This memo sets out a search for the biaxial strain in the (010) plane giving ZrTiSi4 (F222) an in-plane stress of 3.133 GPa within 0.700 GPa, using r2SCAN calculations in VASP. The settings that can be calculated are -1.6, -0.8, +0.8 and +1.6 %. Values in between cannot be run.

The first run, at +1.6 %, gives 6.183 GPa. With the current result too high, the search moves to +0.8 %, because more stretching needs more tensile stress. The new value is 3.254 GPa. The value falls within tolerance, which concludes the search after two runs.